The target is a minimum direct gap of 3.38 eV for Si3N4 (Fd-3m), within 0.01 eV. We calculate with PBE in GPAW 26.7.0 to locate the pressure that gives it. Runs are available at 0, 4, 8 and 16 GPa and at no other setting.

A first calculation at 16 GPa gives 3.51 eV. The opening run at the edge of the range returns a value above the target. That leaves settings on one side only, and 8 GPa comes next, with a result of 3.42 eV. A straight line through the two latest points meets the target near 4.4 GPa. At 4 GPa, the closest available setting, we obtain 3.38 eV. This falls inside the tolerance, and no further run is needed.